## Finding the biaxial strain in the (0001) plane that gives Ru (hcp) the wanted density

This entry tracks the search for the biaxial strain in the (0001) plane that brings the density of Ru (hcp) to 12.26 g/cm³, within 0.03 g/cm³, using r2SCAN calculations in VASP 6.6.1. Runs exist for -1.6, -0.8, 0, +0.8 and +1.6 % and for no other settings.

The first run, at 0 %, gives 12.39 g/cm³.

So far the result is too high. We know that stretching a crystal usually lowers its density, so the search moves to +0.8 %. That run gives 12.25 g/cm³.

That result is within the tolerance, which ends the search.

For exactly 12.26 g/cm³, interpolation between the runs suggests about +0.743 %.